This section determines the thickness of a hydrogen-capped film with (11-20) faces at which SiGe3 (R3m) has a band gap of 0.86 eV, within 0.02 eV, using LDA in the unnamed code. Calculations can only be run at 5.9, 7.9, 9.8 and 11.8 Å.

At 7.9 Å, the first run gives 1.09 eV. Since the value is too high and the direction is not yet known, a second run follows at 9.8 Å, giving 0.87 eV. The target of 0.86 eV is met within the tolerance, and no further runs are needed.